Search for an electron affinity target among films that contain arsenic

Target: electron affinity = 3.59 eV ± 0.05 eV. Candidates: 10 films that contain arsenic. Method: PBE in the unnamed plane-wave code, one candidate per run.

Earlier calculations give the following values of band gap for the candidates.

| candidate | crystal structure | film | band gap (eV) |
|---|---|---|---|
| Ga2AsN(11-20) | R3m | 3.6 Å | 1.9 |
| GaIn3As4(11-20) | R3m | 6.5 Å | 0.5 |
| In5AsP4(100) | Imm2 | 4.2 Å | 1.8 |
| In4SbAs3(11-20) | P3m1 | 11.1 Å | 0.6 |
| Al2GaAsP2(010) | Imm2 | 5.9 Å | 0.3 |
| CuAgAs2S2(100) | Pmn2_1 | 5.8 Å | 1.1 |
| Ga2InSbAs2(11-20) | P3m1 | 4.3 Å | 1.3 |
| Al6As5P(10-10) | P31m | 18.1 Å | 1.5 |
| GaIn4As5(100) | Imm2 | 4.3 Å | 1.5 |
| Al5As3P2(11-20) | R3m | 6.0 Å | 0.4 |

For films that contain arsenic, earlier results indicate that the electron affinity is mostly smaller where the band gap is larger. The search uses this as a guide. Run 1: GaIn3As4(11-20), 4.43 eV. Too high. Next: Al6As5P(10-10), with a larger band gap (1.5 eV). Result: 3.83 eV. A linear estimate gives about 1.9 eV for the band gap required. Among the candidates not yet calculated, Ga2AsN(11-20) is closest at 1.9 eV. Its result is 3.51 eV. A straight line through the last two results puts the target at a band gap of about 1.8 eV. Of the crystals left, In5AsP4(100) comes nearest, with 1.8 eV, and gives 3.57 eV. The target of 3.59 eV is met by In5AsP4(100), at 3.57 eV, after four runs.